We look for a maximum zone-centre phonon frequency without LO shift of 322.01 cm⁻¹, within 20.00 cm⁻¹, among 14 crystals that contain lithium. The candidates are calculated one after the other with SevenNet-0, run in SevenNet 0.13.0.

The volume per atom of each candidate has been calculated before. These results are collected below.

| candidate | volume per atom (Å³) |
|---|---|
| Sr2LiRuO6 (I4/m) | 12.3 |
| LiBeAgS2 (I-4m2) | 15.6 |
| Li5Br4F (I4/mmm) | 20.2 |
| Li2TaNbO6 (P4/mmm) | 12.6 |
| LiTaNbAgO6 (R3) | 12.0 |
| Li2VFeS4 (C2/m) | 15.0 |
| LiTe2O6 (Fd-3m) | 15.7 |
| Li2NbVO6 (R-3) | 10.3 |
| NaLiTa2O6 (Pmm2) | 12.7 |
| Li2TaNbP2F2 (P-6m2) | 13.6 |
| Na2LiFeF6 (P-3m1) | 13.8 |
| Li7InO4 (C2/m) | 12.9 |
| K2LiFeF6 (P-3m1) | 15.1 |
| Li2Ta3NbAg2O12 (R3) | 12.0 |

For crystals that contain lithium, earlier results suggest a pattern. Where the volume per atom is larger, the maximum zone-centre phonon frequency without LO shift is mostly lower. We let this guide the search.

Our first calculation is for Na2LiFeF6. The maximum zone-centre phonon frequency without LO shift is 586.36 cm⁻¹.

The value is above the target. We therefore choose LiTe2O6, which has a larger volume per atom of 15.7 Å³, and obtain 557.91 cm⁻¹.

We are above the target, so the next crystal should have a larger volume per atom. Li5Br4F fits, with 20.2 Å³, and gives 329.08 cm⁻¹.

Li5Br4F meets the target with 329.08 cm⁻¹. The search ends after three runs.